# Screening crystals that contain niobium for a target Young's modulus

This search looks among 9 crystals that contain niobium for one with a Young's modulus of 216 GPa, within 7 GPa. Candidates are calculated one by one with PET-OMat-S in UPET.

Earlier calculations report the formation energy for all candidates. The values are collected in the following table.

```
candidate  structure  formation energy (eV/atom)
NbCo2Ni         Pmm2                       -0.04
Ti3NbCo8       P-4m2                       -0.27
Nb4AsP3           C2                       -0.90
Nb2Ru3N5        R-3m                        0.04
Hf2NbCN2        Imm2                       -1.35
NbAl2Ru3        Cmmm                       -0.61
ZrNbC2         P-3m1                       -0.73
Nb2Co3Ru3      P-4m2                       -0.12
ZrNb5CN5        P3m1                       -1.06
```

Earlier results for crystals that contain niobium show a trend. Those with a higher formation energy mostly have a lower Young's modulus. We use this to guide the choice.

The first candidate is ZrNb5CN5. Its Young's modulus comes out at 396 GPa. The result is above the target. The next choice is Nb2Ru3N5, with a higher formation energy of 0.04 eV/atom. It gives 186 GPa. A linear estimate from the last two results gives a formation energy of about -0.12 eV/atom. The closest remaining candidate is Nb2Co3Ru3, at -0.12 eV/atom. It gives 265 GPa. A straight line through the last two points suggests a formation energy of about -0.02 eV/atom. The candidate left that comes nearest is NbCo2Ni, with -0.04 eV/atom. It gives 217 GPa. The result is close enough to the target of 216 GPa. This crystal is the answer, found after four runs.